The question addressed here is which pressure gives Tl3SbCl6 (Fm-3m) a lattice parameter a of 11.081 Å, with a tolerance of 0.040 Å. The answer is obtained from PBE calculations in Quantum ESPRESSO. The set of admissible settings is restricted to 0, 1.5, 3 and 6 GPa.

Starting at 0 GPa, the value obtained is 11.318 Å. With the value too high, the relation that pressure usually shortens the lattice parameters determines the side on which to continue. The run at 3 GPa returns 10.863 Å. A straight line through the last two runs reaches the target at about 1.6 GPa. The nearest available setting is 1.5 GPa, which gives 11.053 Å. The result matches the target within the tolerance, and the workflow stops after three runs.